**Band gap across crystals of three elements: locating a match**

One candidate at a time, PBEsol calculations in ABINIT give the band gap of 14 crystals of three elements until one reaches 3.32 eV, within 0.20 eV.

Known from earlier calculations, the formation energy values of the candidates are as follows.

<table>
<tr><th>candidate</th><th>structure</th><th>formation energy (eV/atom)</th></tr>
<tr><td>NbBiO2</td><td>R-3m</td><td>−1.5757</td></tr>
<tr><td>Al5Sb3As2</td><td>I-4m2</td><td>−0.2180</td></tr>
<tr><td>LuPd2Sn</td><td>Heusler</td><td>−0.8926</td></tr>
<tr><td>Al4RuOs</td><td>C2/m</td><td>−0.6010</td></tr>
<tr><td>Nb2PC</td><td>P6_3/mmc</td><td>−0.8991</td></tr>
<tr><td>HfSiO4</td><td>F-43m</td><td>−3.0900</td></tr>
<tr><td>HfWSi</td><td>P3m1</td><td>0.0173</td></tr>
<tr><td>YAlO3</td><td>P6_3/mmc</td><td>−3.3274</td></tr>
<tr><td>AlPtMo6</td><td>Pm-3</td><td>−0.1980</td></tr>
<tr><td>YGaO3</td><td>C2/m</td><td>−2.6670</td></tr>
<tr><td>Mg4TeO7</td><td>F-43m</td><td>−2.0136</td></tr>
<tr><td>SiGeO4</td><td>P2_1/c</td><td>−2.2542</td></tr>
<tr><td>CdSO4</td><td>Pmn2_1</td><td>−1.4514</td></tr>
<tr><td>ScAlO3</td><td>R-3</td><td>−3.2733</td></tr>
</table>

In earlier results on crystals of three elements, formation energies and band gaps mostly move in opposite directions: a higher formation energy, a smaller band gap. That guides the choice.

The first candidate is HfSiO4. Its band gap comes out as 4.95 eV. Too high. A crystal with a higher formation energy comes next: Mg4TeO7, at −2.0136 eV/atom. It gives 0.73 eV. Joining the last two results by a straight line points to a formation energy of roughly −2.6742 eV/atom. YGaO3 lies nearest with −2.6670 eV/atom and yields 3.43 eV. That matches 3.32 eV within the tolerance, so this is the crystal.